Which of 12 point defects in crystals that contain indium has a defect formation energy of 5.642 eV, to within 0.300 eV? To find out, the defect formation energy is calculated for one candidate at a time with PET-OMat-S in UPET.

Earlier calculations already give the outward shift of the neighbours of each candidate, as the table below shows.

| candidate | crystal structure | defect | mean outward shift of neighbours (Å) |
|---|---|---|---|
| GaIn7N8 | P3m1 | In vacancy (site 1 of 7), cell of 47 atoms | 0.190 |
| Al3InAs3N | Cm | As vacancy (site 1 of 2), cell of 31 atoms | 0.026 |
| AlIn2As3 | I-4m2 | Al-on-In antisite, cell of 30 atoms | −0.149 |
| Al3In3P2N4 | P3m1 | In vacancy (site 2 of 3), cell of 35 atoms | −0.407 |
| In2BAs3 | P3m1 | As vacancy (next to 1 B), +3% biaxial strain in the (0001) plane, cell of 23 atoms | 0.532 |
| In5Sb2As2P | Cm | Sb-on-As antisite (site 2 of 2), cell of 30 atoms | 0.136 |
| AlIn2N3 | P3m1 | In vacancy (site 1 of 2), cell of 23 atoms | 0.206 |
| AlGaIn2As4 | R3m | As-on-In antisite (site 1 of 2), cell of 32 atoms | −0.025 |
| Sc2AlInN4 | Pmm2 | In-on-Al antisite, −1.6% biaxial strain in the (001) plane, cell of 32 atoms | 0.134 |
| ScIn2N3 | Cmc2_1 | Sc vacancy, cell of 23 atoms | 0.276 |
| Ga3InAsP3 | P3m1 | As-on-Ga antisite (next to 3 As and 1 P), cell of 32 atoms | 0.102 |
| AlIn3As2P2 | Pm | Al-on-In antisite (site 3 of 3), cell of 32 atoms | −0.149 |

For point defects in crystals that contain indium, past results indicate that the outward shift of the neighbours and the defect formation energy tend to rise together. A larger outward shift of the neighbours therefore points to a higher defect formation energy, which informs the next choice.

We start with the As-on-Ga antisite in Ga3InAsP3, which gives 1.889 eV. Too low, so we turn to a larger outward shift of the neighbours, choosing the Sc vacancy in ScIn2N3 (0.276 Å), which gives 9.565 eV. A linear estimate from the two latest results places the target at about 0.187 Å in outward shift of the neighbours. The In vacancy in GaIn7N8, at 0.190 Å, is the closest remaining candidate, giving 5.799 eV. With that result, the search has found its crystal, after three runs.